## Which of the crystals of space group P-43m has the wanted minimum direct gap

We now ask which of 8 crystals of space group P-43m has a minimum direct gap of 4.67 eV, within 0.10 eV. The minimum direct gap is calculated with PBE+D3(BJ) in CP2K, one candidate at a time. The table below summarizes the formation energy of each candidate, taken from earlier calculations.

```
candidate,formation energy (eV/atom)
KLi7O4,-1.65
Ga4As3P,-0.34
Li7AgO4,-1.61
Ga4AsP3,-0.41
Ca4GeBr4,-1.44
Cd4Te3Se,-0.39
Mg4GeBr4,-0.81
NaLi7O4,-1.82
```

To choose among the candidates, we use a trend seen in earlier results for crystals of space group P-43m: those with a higher formation energy mostly show a smaller minimum direct gap.

The calculation for Li7AgO4 comes first and gives 2.65 eV. The result is below the target. We therefore choose a candidate with a lower formation energy, namely NaLi7O4 at -1.82 eV/atom, and obtain 4.66 eV. That matches the target of 4.67 eV, so this is the crystal we wanted, and the search is complete after two runs.